The goal is a volume per atom of 18.17 Å³ for WMo3Se3S5 (P3m1), within 0.04 Å³. We vary the biaxial strain in the (0001) plane and calculate with MACE-MPA-0+D3(BJ) in MACE. Calculations are available only at -1.6, -0.8, 0, +0.8 and +1.6 %.

We start at +1.6 %. This gives 19.05 Å³. The current result is too high. It is known that stretching a crystal usually gives it more volume. The search therefore moves to 0 %, which gives 18.60 Å³. A linear estimate from the last two runs gives about −1.53 %. We run at −1.6 %, the closest setting, and obtain 18.16 Å³. It matches the target of 18.17 Å³ within the tolerance. No further runs are needed.